The task is to find the strain along [001] under uniaxial stress at which CsSnI3 (cubic perovskite) has a volume per atom of 47.963 Å³, to within 0.080 Å³. Calculations with r2SCAN, performed in GPAW 26.7.0, provide the answer. Each run must use one of the following settings: -2, -1, 0, +1 and +2 %.

The run at 0 % serves as a starting point and gives 48.677 Å³.

It is known that stretching a crystal usually gives it more volume. With the present value too high, the search therefore continues with -1 %, and the result is 48.303 Å³.

According to a straight line through the last two points, the target lies at roughly -1.9 %. At -2 %, the nearest available setting, the value is 47.930 Å³.

This result lies within the tolerance of the target, and the search ends here.